**The ionisation energy of films with (010) faces: finding a match to a target**

Which of 12 films with (010) faces has an ionisation energy of 4.7 eV, within 0.1 eV? The ionisation energy is calculated with PBEsol in VASP, one candidate at a time. The band gap of the candidates, taken from earlier calculations, is listed below.

```
candidate,crystal structure,film,band gap (eV)
Y2HfGeO7(010),Cm,13.9 Å,3.674
Ga3AsP2(010),Cm,11.7 Å,0.944
ZrHfO4(010),Pc,15.1 Å,3.509
AlB3As2P2(010),Cm,8.5 Å,0.367
Cs2HfS3(010),P2_1/m,5.8 Å,1.765
Al2Ga3Sb4As(010),Cm,4.3 Å,1.204
GaAuO3(010),Cc,12.5 Å,1.352
Si5Sn(010),Imm2,"11.9 Å, H-capped",0.507
Ge4Te2SeS(010),Cm,10.0 Å,0.590
Ge5Te4S(010),Cm,8.2 Å,0.588
MgCdHgTe3(010),Imm2,4.6 Å,1.649
NaLiS2(010),C2/m,4.6 Å,1.836
```

The choice is guided by earlier results for films with (010) faces: where the band gap is larger, the ionisation energy is mostly higher as well.

The search starts with Y2HfGeO7(010): 5.7 eV.

The value is too high, so NaLiS2(010) is tried next for its smaller band gap of 1.836 eV. It gives 5.2 eV.

This is more than the target, which points toward a smaller band gap. Al2Ga3Sb4As(010), with 1.204 eV, gives 5.0 eV.

This is above the target. A candidate with a smaller band gap should help, and Ge4Te2SeS(010) has one, at 0.590 eV. Its result is 4.8 eV.

The search therefore ends here with the crystal sought.